## Search among crystals of four elements for a target mean nearest-neighbour distance

This search looked for a mean nearest-neighbour distance of 2.15 Å, within 0.03 Å, among 12 crystals of four elements. The mean nearest-neighbour distance was computed candidate by candidate with MACE-MPA-0+D3(BJ) in MACE. Each candidate's mean atomic mass was available in advance and is tabulated here.

```json
[
  {"candidate": "In3AsPN", "structure": "Cm", "mean atomic mass (u)": 77.39},
  {"candidate": "Ga2InAs2P", "structure": "Imm2", "mean atomic mass (u)": 72.51},
  {"candidate": "Cu2HgSnSe4", "structure": "I-42m", "mean atomic mass (u)": 95.28},
  {"candidate": "MgHg2PbS4", "structure": "P3m1", "mean atomic mass (u)": 95.12},
  {"candidate": "CaZr3Pb2O9", "structure": "P4mm", "mean atomic mass (u)": 58.14},
  {"candidate": "SrHfAl2O6", "structure": "Imm2", "mean atomic mass (u)": 41.61},
  {"candidate": "Al2BSbAs2", "structure": "Cm", "mean atomic mass (u)": 56.06},
  {"candidate": "Hf2TiSnO8", "structure": "P2", "mean atomic mass (u)": 54.30},
  {"candidate": "NaLiN2O6", "structure": "R-3", "mean atomic mass (u)": 15.39},
  {"candidate": "W3MoTe4Se4", "structure": "Cm", "mean atomic mass (u)": 122.81},
  {"candidate": "Cs2SnPbBr6", "structure": "Fm-3m", "mean atomic mass (u)": 107.12},
  {"candidate": "ZrTiP2Cl2", "structure": "Pm", "mean atomic mass (u)": 45.32}
]
```

The search drew on earlier results for crystals of four elements, in which a higher mean atomic mass mostly coincided with a larger mean nearest-neighbour distance.

For MgHg2PbS4, the first candidate, the result was 2.56 Å. The result lay above the target. The next candidate, CaZr3Pb2O9, had a lower mean atomic mass (58.14 u) and gave 2.14 Å. This was the crystal sought, and the search for 2.15 Å ended after two runs.